At which biaxial strain in the (0001) plane does the in-plane stress of ScInN2 (P3m1) come to 2.739 GPa, within 0.300 GPa? This is determined with PET-OMat-S+D3(BJ) in UPET 0.3.1. Calculations are available for -1.5, -0.75, +0.75 and +1.5 % only.

The first calculation, at +0.75 %, results in 1.421 GPa.

The result is too low, and more stretching needs more tensile stress. The next setting is therefore +1.5 %, for which 2.608 GPa is obtained. This result lies within the tolerance, so no further runs are made.